**Search over strain along [010] under uniaxial stress for a chosen uniaxial stress in Ba2SI2 (Ibam)**

Runs with PET-MAD-S 1.6 in UPET 0.3.1 are used to find the strain along [010] under uniaxial stress at which Ba2SI2 (Ibam) has a uniaxial stress of 0.7 GPa, to within 0.1 GPa. Calculations are available only at the following settings: -3, -1.5, +1.5 and +3 %.

Starting at -3 %, the result is -1.0 GPa. As the result to date is too low, and because more stretching needs more tensile stress, the search moves to +1.5 %. This gives 0.4 GPa.

A linear estimate from the last two runs puts the target at about +2.5 %. The closest setting available is +3 %, and it gives 0.7 GPa. As this falls within the tolerance, the search is complete.